**Finding the biaxial strain in the (001) plane that gives KTaO3 (cubic perovskite) the minimum direct gap we want**

So, for KTaO3 (cubic perovskite): which biaxial strain in the (001) plane brings its minimum direct gap to 3.092 eV, to within 0.005 eV? We'll work it out with SCAN, using VASP 6.6.1. Before any of this, the crystal structures were relaxed using PBEsol. Keep in mind that the choices are -0.75, 0, +0.75 and +1.5 %. We can't do a run at any other setting.

We start at 0 % and get 3.179 eV. The value is above the target, but one run doesn't tell us which way to move. At +0.75 % we get 3.136 eV. A linear estimate based on the last two runs says about +1.52 %. The nearest setting we have is +1.5 %, giving 3.092 eV. This is close enough to 3.092 eV, within the tolerance, so the search is done after three runs.